The aim is to find, among 11 crystals of space group R-3m, a crystal whose minimum direct gap is 3.607 eV, to within 0.200 eV. Candidates are calculated one after the other using PBE0@PBE in GPAW. All calculations start from structures that had already been relaxed with PBE+D3(BJ).

Below is the mean atomic mass of each candidate, known beforehand.

```
candidate  mean atomic mass (u)
Bi2TeSe2                    141
CdBr2                        91
Sb2TeSe2                    106
GaS                          51
Bi2S3                       103
La2Se3                      103
CdCl2                        61
CdI2                        122
Bi3SbS6                      94
Y2Se3                        83
Bi2Te3                      160
```

For crystals of space group R-3m, earlier results point to a simple pattern: the mean atomic mass and the minimum direct gap tend to move in opposite directions. A higher mean atomic mass mostly means a smaller minimum direct gap, and the choice follows from that.

First up is Bi2S3, with a result of 1.622 eV. That is below the target. Next comes CdCl2, with a lower mean atomic mass of 61 u, and it gives 5.681 eV. Drawing a straight line through the two latest results, the target should lie near a mean atomic mass of 82 u. The closest remaining candidate is Y2Se3 (83 u), which yields 3.744 eV. Y2Se3 meets the target with 3.744 eV, after three runs in all.